Searching among crystals of space group P4/mmm for a given volume per atom

The task: find which of 13 crystals of space group P4/mmm reaches a volume per atom of 12.456 Å³, within 0.700 Å³, calculating one candidate at a time with r2SCAN in GPAW. Each candidate comes with a known mean atomic mass, listed below.

| candidate | mean atomic mass (u) |
|---|---|
| Lu2Ga8Co | 87.88 |
| YAl5N6 | 25.65 |
| CsZn4Bi2As | 110.91 |
| HfTiCN | 63.09 |
| InSb | 118.29 |
| Fe4Co5Ni | 57.67 |
| SrCdF4 | 46.00 |
| CrMoO6 | 30.49 |
| Ta3Si5 | 85.41 |
| LuPb2AsO6 | 76.03 |
| ZrVN2 | 42.55 |
| BaTi2PbO6 | 53.63 |
| TiRu5W4 | 128.86 |

In earlier results for crystals of space group P4/mmm, mean atomic mass and volume per atom mostly rise together, a higher mean atomic mass coming with a larger volume per atom. The next candidate is chosen accordingly.

1. The first candidate is InSb, with a volume per atom of 28.553 Å³.
2. This is more than the target, which points toward a lower mean atomic mass. CrMoO6, with 30.49 u, gives 12.595 Å³.

This is the crystal that was looked for, and the search ends.